# Share of Zn replaced by Mg required for a given density in Zn2SiSnO6 (R3)

The aim is the share of Zn replaced by Mg giving Zn2SiSnO6 (R3) a density of 5.052 g/cm³, within 0.070 g/cm³, found by rigid-ion Morse calculations in LAMMPS. Results are available solely for 0, 25, 50, 75 and 100 %.

The first run, at 25 %, gives 5.760 g/cm³. As the value is too high and the trend unknown, a second run at 0 % yields 6.125 g/cm³. A straight line through the last two runs reaches the target at about 73 %, and the nearest available setting, 75 %, gives 5.041 g/cm³. As this lies within the tolerance, no further runs are needed. The search took three runs.